For Ga2O3 (C2/m), the goal is a mean nearest-neighbour distance of 1.8620 Å, with a tolerance of 0.0007 Å. The setting to vary is the biaxial strain in the (001) plane, and each run is an r2SCAN calculation in VASP. The available runs cover -3, -2, -1 and 0 % and nothing in between.

At −2 %, the first calculation yields 1.8571 Å. The value so far is too low. Since stretching a crystal usually moves its atoms apart, the next setting to try is 0 %, which gives 1.8678 Å. A straight line through the last two runs reaches the target at about −1.1 %. The nearest available setting is −1 %, which gives 1.8623 Å. This lies close enough to the target to end the search.